# TaN (rock salt): solving for the pressure at a given volume per atom

We want the pressure at which TaN (rock salt) has a volume per atom of 10.53 Å³, to within 0.01 Å³. The runs use OFR2 in VASP 6.6.1. The available settings are 0, 2.5, 5 and 7.5 GPa. There are no runs at any other setting.

First run, at 0 GPa: 10.60 Å³. The value so far is too high. Since pressure lowers the volume per atom, the next setting to try is 5 GPa, on the side that this points to. It gives 10.46 Å³. A straight line through the last two runs reaches the target at about 2.5 GPa. The nearest available setting is 2.5 GPa, which gives 10.53 Å³. This lies within the tolerance of the target, and the search is done.